SnC (P6_3mc): setting the mean nearest-neighbour distance by strain along [1-100] under uniaxial stress

This brief seeks the strain along [1-100] under uniaxial stress that brings the mean nearest-neighbour distance of SnC (P6_3mc) to 2.1716 Å within 0.0010 Å, using PET-MAD-S 1.6 in UPET. No settings other than -2.4, -1.6, -0.8 and 0 % are available for calculation.

The first run, at 0 %, gives 2.1843 Å. The value so far is too high. Since stretching a crystal usually moves its atoms apart, the next setting is -0.8 %, which gives 2.1775 Å. A straight line through the last two runs reaches the target at about -1.49 %. The nearest available setting is -1.6 %, which gives 2.1709 Å. This is within the tolerance, so the search ends.